Selecting among crystals of space group C2 by mean nearest-neighbour distance

This section looks for one among 12 crystals of space group C2 with a mean nearest-neighbour distance of 1.86 Å, within 0.04 Å. Candidates are calculated one at a time with r2SCAN in VASP 6.6.1.

The table below lists the mean atomic mass of each candidate. These values are already known.

```
candidate,mean atomic mass (u)
Nb2Pb3O8,71.95
Zr3Si3N8,33.57
Mg10GaTl,43.10
Ta3WSi2,130.48
Y3Ta2Al3O14,42.43
Ta2Pb3O8,85.50
Al2GaIn5Te8,107.41
Nb3AsP2,69.26
AlGa3Ag4Te8,105.53
V2Pb3O8,65.50
AlInCdTe2S2,81.93
Si2GePbO8,38.67
```

Among crystals of space group C2, the mean atomic mass and the mean nearest-neighbour distance mostly rise together. So a higher mean atomic mass points to a larger mean nearest-neighbour distance. This guides the next choice.

First, Zr3Si3N8 is calculated. The result is 1.80 Å.

This falls short of the target. The next crystal, Si2GePbO8, has a higher mean atomic mass of 38.67 u. Its result is 1.67 Å.

The result for Si2GePbO8 goes the wrong way. The mean atomic mass is therefore not the only factor. The search continues. Since the value is too low, the next candidate should have a higher mean atomic mass. We choose Mg10GaTl (43.10 u), which gives 3.06 Å.

This is too high. So the next candidate should have a lower mean atomic mass. It is Y3Ta2Al3O14, with a mean atomic mass of 42.43 u. It gives 1.85 Å.

This crystal fits. Four runs were made in all.